Matching a target density of states near the Fermi level within crystals of space group R3m that contain chlorine

Which of these 8 crystals of space group R3m that contain chlorine reaches a density of states near the Fermi level of 0.192 states/eV per atom (within 0.005 states/eV per atom)? We check one candidate after another with PBEsol calculations in GPAW.

The table below lists the volume per atom for each candidate, as found in earlier calculations.

\begin{tabular}{lr}
\hline
candidate & volume per atom (Å³) \\
\hline
AlCuNCl & 15.6 \\
In2Pd3PCl & 18.6 \\
Au2SbCl & 25.5 \\
LaLuPCl & 23.0 \\
Cd2SbCl & 32.0 \\
Au2BiCl & 26.2 \\
Au2AsCl & 23.0 \\
Au2PCl & 21.8 \\
\hline
\end{tabular}

For crystals of space group R3m that contain chlorine, earlier results suggest that the volume per atom and the density of states near the Fermi level tend to move in opposite directions: a larger volume per atom mostly means a lower density of states near the Fermi level. That guides which candidate to try.

1. The first candidate is AlCuNCl, and its density of states near the Fermi level comes out as 0.462 states/eV per atom.
2. The result is above the target, so we move to a larger volume per atom and try Cd2SbCl, at 32.0 Å³. It gives 0.194 states/eV per atom.

This crystal meets the target of 0.192 states/eV per atom within the tolerance, and the search ends.